Question: which of 13 crystals that contain indium has a maximum zone-centre phonon frequency without LO shift of 834.98 cm⁻¹, within 30.00 cm⁻¹? The maximum zone-centre phonon frequency without LO shift is calculated with r2SCAN in the unnamed code, one candidate at a time. Earlier calculations give the mean nearest-neighbour distance of each candidate:

| candidate | mean nearest-neighbour distance (Å) |
|---|---|
| Al11InO17 (P6_3/mmc) | 1.8296 |
| ZrIn2F6 (C2/m) | 2.1250 |
| In2CdO4 (spinel) | 2.1883 |
| InWO4 (Cmmm) | 1.9787 |
| Al3Ga2InN6 (P3m1) | 1.9237 |
| Sc3AlIn2N6 (P31m) | 2.0220 |
| YSc2In2N5 (Immm) | 2.2807 |
| KInSe2 (R-3m) | 2.9178 |
| Ga2In2AsP3 (Pmm2) | 2.4397 |
| GaIn6Sb7 (R3m) | 2.7978 |
| LiIn2 (CdI2 type) | 2.9837 |
| In5AsP4 (I-4) | 2.5659 |
| LaInSe3 (Pnma) | 2.7706 |

For crystals that contain indium, a larger mean nearest-neighbour distance has mostly gone with a lower maximum zone-centre phonon frequency without LO shift in earlier results, and the choice follows this. For In2CdO4, the first candidate, the maximum zone-centre phonon frequency without LO shift is 601.87 cm⁻¹. Since the value is too low, the next candidate has a smaller mean nearest-neighbour distance: Al3Ga2InN6, with 1.9237 Å. Result: 838.20 cm⁻¹. This crystal meets the target 834.98 cm⁻¹, and the search ends.